**In2CdSe4 (I-4): setting the lattice parameter a by share of Se replaced by S**

We want to know at what share of Se replaced by S the lattice parameter a of In2CdSe4 (I-4) comes to 5.778 Å, give or take 0.008 Å. To find out, we run PBEsol in VASP. Calculations are limited to this set: 0, 25, 50, 75 and 100 %.

The first setting is 50 %, which gives 5.760 Å. We are below the target and do not yet know which way to go, so we also run at 100 %. That gives 5.647 Å.

We moved away from the target, so the next run is at 0 %, on the other side. It gives 5.848 Å. A straight line through the last two runs reaches the target at about 35 %. The nearest setting available is 25 %, which gives 5.801 Å. Here the search runs out of settings. 5.778 Å lies between what 25 % and 50 % give, but both results are outside the tolerance. The nearer one comes from 50 %, with 5.760 Å. A straight line between the two results suggests about 39 % as the setting that would reach the target.